Which of 12 crystals that contain lanthanum has a longitudinal speed of sound of 4.291 km/s, to within 0.100 km/s? Each candidate is calculated in turn with MACE-MPA-0 in MACE. Each candidate's mean nearest-neighbour distance is already known from earlier work and is given in the table below.

\begin{tabular}{lrr}
\hline
candidate & structure & mean nearest-neighbour distance (Å) \\
\hline
LaEuO3 & P3m1 & 2.400 \\
LaYAu2O4 & P-6m2 & 2.115 \\
LiLaSn2O6 & P4/mmm & 2.190 \\
LaPb2Bi & P4/mmm & 3.457 \\
La3In & Cu3Au type & 3.589 \\
La2TiPbO6 & R-3 & 2.125 \\
LaGa2 & P6/mmm & 2.787 \\
LaGdV2O8 & I-4m2 & 1.858 \\
LaAuSe2 & Pnnm & 2.606 \\
KLaTi2O6 & P4/mmm & 2.116 \\
LaNiPd4 & Cmmm & 2.695 \\
Ba2LaNbO6 & Fm-3m & 2.274 \\
\hline
\end{tabular}

Candidates are picked using a trend seen in earlier results for crystals that contain lanthanum, where a larger mean nearest-neighbour distance mostly goes with a lower longitudinal speed of sound.

Starting with KLaTi2O6, the result is 7.875 km/s. This is too high, so a crystal with a larger mean nearest-neighbour distance is tried next: LaPb2Bi, whose mean nearest-neighbour distance is 3.457 Å. It gives 2.603 km/s. The result falls short of the target, so a crystal with a smaller mean nearest-neighbour distance is needed. LaNiPd4, with 2.695 Å, gives 4.342 km/s. That matches the target of 4.291 km/s, and the search stops after three runs.